**Matching a target band gap within crystals that contain lanthanum**

Which of 10 crystals that contain lanthanum has a band gap of 3.878 eV, within 0.100 eV? Runs with PBE in VASP test one candidate at a time. The crystal structures were relaxed beforehand with r2SCAN, a different method.

The mean atomic mass is already known for each candidate:

| candidate | structure | mean atomic mass (u) |
|---|---|---|
| LaB2ClO4 | P-1 | 32.5 |
| LaY5Nb2O14 | C2/m | 45.1 |
| LaTaSiGeO8 | I-4m2 | 45.7 |
| LaB2BrO4 | P-1 | 38.1 |
| La2O3 | P6/mmm | 65.2 |
| LaYCl6 | P-6 | 55.1 |
| LaMnSbO | P4/nmm | 82.9 |
| La2B4BrClO8 | P1 | 35.3 |
| LaAgO3 | cubic perovskite | 59.0 |
| La3NbO7 | Cmcm | 56.5 |

Earlier results for crystals that contain lanthanum show a trend. Those with a higher mean atomic mass mostly have a smaller band gap. This guides the choice of candidates.

Run 1 is for La2O3. It gives 1.583 eV. The result is too low. Next is a crystal with a lower mean atomic mass: LaY5Nb2O14, with 45.1 u. It gives 3.003 eV. A linear estimate places the target near a mean atomic mass of 32.7 u. The next candidate is LaB2ClO4 (32.5 u), the closest of those remaining, with a result of 4.379 eV. A straight line through the last two results puts the target at a mean atomic mass of about 37.1 u. Closest among those left is LaB2BrO4 (38.1 u), which gives 3.410 eV. A straight line through the last two results puts the target at a mean atomic mass of about 35.4 u. Of the candidates left, La2B4BrClO8 comes nearest with 35.3 u, and it gives 3.875 eV. The result is within the tolerance. This crystal is the answer. The search took five runs.